The goal is a band gap of 1.229 eV, with a tolerance of 0.050 eV, among 12 sheets that contain germanium. We work through them one by one with rev-vdW-DF2 calculations in CP2K. From earlier calculations, we already know the mean nearest-neighbour distance of each candidate:

| candidate | form | mean nearest-neighbour distance (Å) |
|---|---|---|
| ScGeBiTe4 | 2 layers | 2.992 |
| GeSb2Te2Se2 | 2 layers | 2.908 |
| GeSb2Te3Se | single layer | 2.960 |
| SiGeCS | single layer | 1.980 |
| Ge2SeS | 2 layers | 2.509 |
| GeSb2Te4 | 2 layers | 3.018 |
| GeS | 2 layers | 2.460 |
| GeSe | 4 layers | 2.587 |
| GeBiSbSe4 | single layer | 2.785 |
| YGeSbSe4 | single layer | 2.719 |
| GeSn2Se6 | single layer | 2.656 |
| Sc2GeTe3Se | single layer | 2.812 |

The choice is guided by earlier results for sheets that contain germanium, in which a larger mean nearest-neighbour distance mostly came with a smaller band gap. The first candidate is GeSb2Te4, which gives 0.000 eV. We're under the target, so the next candidate should have a smaller mean nearest-neighbour distance. GeS has 2.460 Å, and it comes out at 1.532 eV. The linear estimate says a mean nearest-neighbour distance of about 2.570 Å. The best match left is GeSe, with 2.587 Å, and it comes out at 0.888 eV. If we draw a straight line through the last two points, the target sits at a mean nearest-neighbour distance near 2.520 Å. The closest remaining candidate is Ge2SeS, at 2.509 Å, which gives 1.241 eV. Since the result is within the tolerance of the target value, this is the crystal we wanted.